We sought the share of Se replaced by S at which the lattice parameter b of NbSe2Br2 (C2/m) reaches 11.674 Å, within 0.020 Å, using PBE+D3(BJ) calculations in the unnamed code. The calculations are limited to 0, 25, 50, 75 and 100 %.

A first calculation at 100 % yielded 11.333 Å. Starting at the limit of the range, the first run gave too low a value. The remaining settings all lie on one side of it. Of these, 50 % comes next. Its run gives 11.517 Å. Drawing a straight line through the last two results gives about 7 % for the target. The closest setting available, 0 %, gave 11.676 Å. This meets the tolerance. In total, the search required three runs.